Memo: longitudinal speed of sound requirement and candidate selection among crystals that contain cadmium

Question: which of 13 crystals that contain cadmium has a longitudinal speed of sound of 7.2 km/s, within 0.1 km/s? The longitudinal speed of sound is calculated for one candidate at a time with MACE-MPA-0 in MACE.

Already available for all candidates is the mean atomic mass, shown below.

| candidate | structure | mean atomic mass (u) |
|---|---|---|
| MgTi2CdO6 | R3 | 33 |
| Cd2SeS | P-4m2 | 84 |
| Ca2ZnCdO4 | P-42m | 40 |
| Be2Cd4Se3S3 | P3m1 | 67 |
| Mn2CdSe2S | Imm2 | 69 |
| La2MnCdO6 | R-3 | 54 |
| Cd2Sb2O7 | Fd-3m | 53 |
| Zn3Cd5S8 | Cm | 63 |
| MgSc4CdO8 | F-43m | 32 |
| AlCdCoRu | P4mm | 75 |
| Mg8ZnCdO10 | C2/m | 27 |
| AlCd2Pd | Pm | 90 |
| MgZn2CdO4 | P3m1 | 41 |

Within crystals that contain cadmium, the mean atomic mass and the longitudinal speed of sound have tended to move in opposite directions: those with a higher mean atomic mass mostly have a lower longitudinal speed of sound. This informs the choice. Cd2SeS was calculated first and gives 3.5 km/s. Too low. Moving to a lower mean atomic mass, the next candidate is MgSc4CdO8 (32 u), which gives 7.2 km/s. This is the crystal the search was looking for, so it ends here.